The question is which of 11 crystals that contain selenium has a minimum direct gap of 2.1 eV, within 0.1 eV. I calculated the minimum direct gap for one candidate at a time, with optB86b-vdW in VASP. I took structures that had already been relaxed with r2SCAN.

For all candidates, the mean atomic mass is known beforehand:

| candidate | structure | mean atomic mass (u) |
|---|---|---|
| Zn4CdSe2S3 | R3m | 62.81 |
| Sn3TeSeS | P3m1 | 99.13 |
| ZnAlGaSe4 | I-4 | 68.28 |
| Ge2PbTe2Se | Cm | 114.44 |
| Mg2GaAgSe4 | Pmn2_1 | 67.76 |
| AlCuSe2 | I-42d | 62.12 |
| Mg4CdSe2S3 | R3m | 46.38 |
| Cd5Se2S3 | R3m | 81.62 |
| Ge2SeS | P4/nmm | 64.07 |
| Sn2SeS | P4/nmm | 87.11 |
| ZrSnSe2S2 | P-4 | 72.00 |

Earlier results for crystals that contain selenium show that those with a higher mean atomic mass mostly have a smaller minimum direct gap. I used that to choose among the candidates.

The search began with Ge2SeS. That gives 0.6 eV. The value is too low. Next came Mg4CdSe2S3, with a lower mean atomic mass of 46.38 u. That gives 2.1 eV. So this is the crystal that meets 2.1 eV.